For LaCeRu4 (F-43m), the pressure is varied until the calculated lattice parameter a equals 7.5241 Å within 0.0100 Å. All runs use PBEsol in VASP. Calculations are available only at the following settings: 0, 4, 8, 12 and 16 GPa.

An initial run is made at 16 GPa and gives 7.3326 Å. With the result too low, the next setting is chosen on the side indicated by physics: pressure usually shortens the lattice parameters. The run at 12 GPa returns 7.3746 Å. A straight line through the last two runs reaches the target at about -2.2 GPa. The nearest available setting is 0 GPa, which gives 7.5243 Å. The result agrees with the target of 7.5241 Å within the tolerance, so no further runs are needed.